The density we want: a search through crystals of space group P-3m1

The task is to find, among 12 crystals of space group P-3m1, one whose density is 4.749 g/cm³, within 0.200 g/cm³. I calculate candidates one by one with PBEsol in VASP 6.6.1. For each candidate, the mean atomic mass is already known. The table gives it.

| candidate | mean atomic mass (u) |
|---|---|
| Zn2PbSe2S | 88.0 |
| Mg2CuO3 | 26.7 |
| Ti6AlSn | 54.1 |
| Ti2MoCN2 | 38.6 |
| Al2Cu9Ru | 60.6 |
| Ba3CaRu2S9 | 62.8 |
| ZrMo3C2N2 | 53.9 |
| LiPS2 | 25.5 |
| InAu2BiO4 | 97.7 |
| Nd2SO2 | 70.5 |
| Ca3ZrTi2O9 | 30.1 |
| Fe3Pd | 68.5 |

I let earlier results for crystals of space group P-3m1 guide the choice. In those, the density is mostly higher where the mean atomic mass is higher.

For Zn2PbSe2S, the first candidate, the density comes out at 7.161 g/cm³. Since the result lies above the target, I pick Ba3CaRu2S9, whose mean atomic mass is lower at 62.8 u. It gives 4.641 g/cm³. This lies within the tolerance, so the search ends with this crystal after two runs.